The goal was to identify which of 11 crystals of two elements has a maximum zone-centre phonon frequency without LO shift of 250.25 cm⁻¹ to within 9.00 cm⁻¹. For this purpose, the maximum zone-centre phonon frequency without LO shift was calculated with PBE+SOC in SIESTA, one candidate after another. The table below lists the volume per atom of each candidate, as known from earlier calculations.

| candidate | volume per atom (Å³) |
|---|---|
| Ag2F (CdI2 type) | 15.4 |
| SrO (rock salt) | 17.6 |
| MgO (rock salt) | 9.8 |
| LiCl (rock salt) | 17.3 |
| NaCl (rock salt) | 23.3 |
| MgAg (CsCl type) | 18.7 |
| KF (rock salt) | 19.8 |
| Ag2O (Pn-3m) | 18.7 |
| RbF (rock salt) | 23.4 |
| CsF (rock salt) | 27.8 |
| AlAs (zinc blende) | 23.8 |

For crystals of two elements, a larger volume per atom has mostly been found alongside a lower maximum zone-centre phonon frequency without LO shift in earlier results, which informed the order in which candidates were examined.

The search started with LiCl, whose maximum zone-centre phonon frequency without LO shift comes out as 215.77 cm⁻¹. The value falls short of the target, and we therefore selected Ag2F, whose volume per atom of 15.4 Å³ is smaller. Its calculation gives 252.82 cm⁻¹. The crystal thus meets the target of 250.25 cm⁻¹ within the tolerance and is the one the search was aimed at.